A screen of crystals that contain tin for a target mean nearest-neighbour distance

The target is a mean nearest-neighbour distance of 2.4967 Å, within 0.0200 Å. The candidates are 10 crystals that contain tin. One candidate at a time is calculated with LDA in SIESTA 5.4.2. Already known for all candidates is the mean atomic mass. It appears in the table.

```
candidate      structure  mean atomic mass (u)
Mg2In2HgSn            Pm                   100
CuSn3O4             Amm2                    60
SnPbC2             P-4m2                    87
NaSnN             P6_3mc                    52
HfSnO4            P4/mmm                    60
Sn2SeS            Pmc2_1                    87
CdSnO2              P4mm                    66
Si5Sn               Imm2                    43
NbSnSeS3            P3m1                    64
TiNiSn      half-Heusler                    75
```

Among crystals that contain tin, a higher mean atomic mass mostly goes with a larger mean nearest-neighbour distance. This rule comes from earlier results. It is used to pick the next candidate. Candidate one is Mg2In2HgSn. The calculated value is 3.0199 Å. The target is lower. Hence CdSnO2 is tried, whose mean atomic mass is lower at 66 u. Its value is 2.1980 Å. If the last two results are joined by a straight line, the target corresponds to a mean atomic mass of roughly 78 u. Among those not yet calculated, TiNiSn (75 u) is nearest, and the result is 2.5234 Å. No match was found. For the wanted crystal, the mean atomic mass should lie between 66 u and 75 u. This follows from the results so far and from the rule that guided the search. No candidate left untried falls between these values. The result nearest to this range was that of TiNiSn, at 2.5234 Å.